This search concerned the biaxial strain in the (10-10) plane needed for Al4C3 (R-3m) to reach a minimum direct gap of 1.69 eV, within 0.02 eV. The minimum direct gap was calculated with PBEsol, using SIESTA. Only the settings -3, -2, -1 and 0 % were available for the runs.

The first run, at −3 %, gave 1.66 eV.

At the outermost setting the value was too low. This left the settings on one side only, and of these −2 % was taken next. It gave 1.74 eV.

Although the target of 1.69 eV fell between the results for the neighbouring settings −3 % and −2 %, both missed it by more than the tolerance. The best of them was −3 %, which gave 1.66 eV. A linear estimate put the target at about −2.6 %.